Dependence of the mean nearest-neighbour distance of Nb3VC2 (P3m1) on shear strain between [1-100] and [11-20]

At which shear strain between [1-100] and [11-20] does Nb3VC2 (P3m1) reach a mean nearest-neighbour distance of 2.1282 Å, within 0.0020 Å? This is determined by calculations with r2SCAN+D3(BJ) in the unnamed plane-wave code. The permitted settings are 0, +1.5, +3 and +4.5 %. No other values can be requested.

Run 1: 0 %, result 2.1404 Å. +3 % is run second. The first run used an extreme setting and gave too high a value, which leaves only settings on one side. The value for +3 % is 2.1180 Å. From the last two points, a straight line predicts the target at about +1.6 %. Running at +1.5 %, the nearest available value, gives 2.1287 Å. This value meets the target within the tolerance, and the search is finished after three runs.

The following table lists every run described above, in order of execution.

```
strain (%)  mean nearest-neighbour distance (Å)
0                                        2.1404
3                                        2.1180
1.5                                      2.1287
```